# Which of the crystals that contain sulfur has the wanted minimum direct gap?

Here we search among 12 crystals that contain sulfur for one with a minimum direct gap of 0.60 eV, within 0.10 eV. Each candidate is calculated in turn with HSE06+D3(BJ) in VASP 6.6.1. We took the crystal structures as relaxed beforehand with rev-vdW-DF2. The mean atomic mass of each candidate is already known and is listed below.

| candidate | structure | mean atomic mass (u) |
|---|---|---|
| WS2 | R3m | 82.65 |
| Au2C2SN2O | Pm | 61.75 |
| AsS | C2/c | 53.49 |
| W2SeS3 | P3m1 | 90.47 |
| Ag2C2SN2O | Pm | 39.48 |
| Mo2SeS3 | P3m1 | 61.18 |
| Sb2TeSeS | C2/m | 96.43 |
| Li2C2SN2O | Pm | 14.25 |
| Sb2S3 | Pnma | 67.94 |
| P2S3 | Pnma | 31.63 |
| P2TeSeS | C2/m | 60.12 |
| Cu2C2SN2O | Pm | 28.40 |

Among crystals that contain sulfur, a higher mean atomic mass has mostly gone together with a smaller minimum direct gap in earlier results. This helps us decide which candidate to try. The first candidate is Ag2C2SN2O, and its minimum direct gap comes out as 3.57 eV. That is too high, so next comes a crystal with a higher mean atomic mass: Sb2TeSeS, whose mean atomic mass is 96.43 u. It gives 0.25 eV. A linear estimate from the last two results places the target near a mean atomic mass of 90.43 u. The closest remaining candidate is W2SeS3, at 90.47 u, which gives 1.86 eV. After three runs, the search stops without finding the crystal. The rule behind the search places its mean atomic mass between 90.47 u and 96.43 u, and no candidate left untried has a value there. The nearest we came was Sb2TeSeS, with 0.25 eV.